A series of PBE calculations with CP2K was used to identify the biaxial strain in the (0001) plane at which the Fermi velocity of RuMo (WC type) comes to 4.51 ×10⁵ m/s, within 0.07 ×10⁵ m/s. Calculations are available only at the following settings: -1.2, 0, +1.2 and +2.4 %.

The first run, at 0 %, gives 5.01 ×10⁵ m/s.

As the result lies above the target and a single run does not indicate which way to proceed, we tried +1.2 %, which gives 4.66 ×10⁵ m/s.

The previous change moved the value toward the target without reaching it. Proceeding further, to +2.4 %, yields 4.33 ×10⁵ m/s.

Neither +1.2 % nor +2.4 %, although adjacent and bracketing the target of 4.51 ×10⁵ m/s, yields a result within the tolerance. The closest is obtained with +1.2 %, at 4.66 ×10⁵ m/s. A linear estimate between the two results gives about +1.7 % for the point at which the target would be met.

The calculations described above are listed in the following table in the order in which they were performed.

```
strain (%),mean Fermi velocity (×10⁵ m/s)
0,5.01
1.2,4.66
2.4,4.33
```